This section determines, by calculation with PBE in VASP, the biaxial strain in its plane that gives LaBiS2O (single layer) an electron affinity of 4.24 eV to within 0.01 eV. At settings other than -1.6, -0.8, 0, +0.8 and +1.6 %, no runs could be done.

The calculation at 0 % serves as a starting point and gives 4.35 eV. The result exceeds the target, and one run alone does not show which way the setting should change. A second run at +1.6 % gives 4.42 eV.

A linear estimate from the last two results places the target near −2.51 %. The run is made at −1.6 %, the closest available setting, and yields 4.25 eV. The result therefore agrees with the target of 4.24 eV within the tolerance, and no further run is needed.